Using Quantum ESPRESSO with PBE0, the search determines the shear strain between [110] and [001] at which the minimum direct gap of AlP (zinc blende) equals 5.051 eV, within a tolerance of 0.010 eV. The structures used here were relaxed beforehand with LDA, a separate method from the one used for the properties. The available settings are 0, +1.12, +2.25 and +3.38 %, and runs at any other setting are not possible.

A first calculation at 0 % yields 5.088 eV. With the starting setting at the edge of what is available and its result above the target, the search can only proceed in one direction. It moves to +2.25 %, where the calculation returns 4.945 eV. The runs at 0 % and +2.25 % fall on either side of the target, so +1.12 % is tried between them, giving 5.027 eV. The search ends without a setting that satisfies the tolerance. Its best result comes from +1.12 %, at 5.027 eV. Since the target of 5.051 eV falls between the values for the adjacent settings 0 % and +1.12 %, a linear estimate between them puts the matching setting near +0.7 %.